This search targets an in-plane stress of 1.589 GPa, within 0.300 GPa, for Sr3CdFe2O6 (C2/m), varying the biaxial strain in the (100) plane. All runs use PW91 in SIESTA 5.4.2. Runs can be performed at -1.6, -0.8, +0.8 and +1.6 %, and at no other setting.

At −0.8 %, the first run yields −1.864 GPa. It is known that more stretching needs more tensile stress. As the value was too low, the search moved to +1.6 %, and the result was 3.252 GPa. The linear estimate from the last two runs is about +0.82 %. The run is made at +0.8 %, the nearest available setting, and gives 1.727 GPa. This lies within the tolerance of the target value, and the search ends here.